For MoS2 (R3m), we seek the biaxial strain in the (0001) plane at which the density equals 4.935 g/cm³ within 0.009 g/cm³, using MACE-MPA-0+D3(BJ) calculations in MACE. For reference, the available settings are 0, +0.75, +1.5 and +2.25 %, and no others.

Starting at 0 %, the calculation gives 5.059 g/cm³. The current value is too high. From physics, stretching a crystal usually lowers its density, so the search steps to +1.5 %. This gives 4.940 g/cm³. That is close enough to the target of 4.935 g/cm³, and the search stops here.